This section describes a search: at which biaxial strain in the (0001) plane does the band gap of Al2SbP (R3m) come to 0.402 eV, within 0.005 eV? The calculations were done with PBE, using SIESTA. We can run the calculation at -2, -1, 0, +1 and +2 %, and at no other setting.

The search begins at +1 %, with a result of 0.322 eV. The value is below the target. With only one point we cannot tell the direction, so we try −1 % next and get 0.404 eV. With this result inside the tolerance, the search is complete. It took two runs in total.